## Biaxial strain in the (111) plane required for a given strain normal to the plane of AgBr (rock salt)

This section determines the biaxial strain in the (111) plane for which the strain normal to the plane of AgBr (rock salt) is 0.803 % within 0.100 %. All runs use r2SCAN in VASP. Runs are available at -1, -0.5, +0.5 and +1 % and at no intermediate or further settings.

At -1 %, the first calculation gives 1.515 %.

Because a crystal that is stretched in a plane usually gets thinner across it, a value that is too high indicates which side to search. The next setting was -0.5 %, and the result was 0.785 %. Since this is close enough to 0.803 %, the search is complete.